The density of NiSi2 (fluorite) depends on the share of Ni replaced by Ru. Runs with PET-OMat-S in UPET are used to find where it comes to 4.771 g/cm³, within 0.050 g/cm³. Runs can only be done at 0, 25, 50, 75 and 100 %. Nothing in between is available.

At 100 %, the first calculation yields 5.705 g/cm³.

With the first run at an extreme setting giving too high a value, there was only one way to go, and 75 % was run next, giving 5.476 g/cm³.

The value moved toward the target without reaching it. Going further, to 50 %, gives 5.271 g/cm³.

The last step went the right way but not far enough, so the next run is at 25 %. It gives 5.048 g/cm³.

The target is still ahead in the same direction. At 0 %, the result is 4.767 g/cm³.

This meets the tolerance, which ends the search after five runs.

Between the runs, interpolation gives about 0.4 % as the point of exactly 4.771 g/cm³.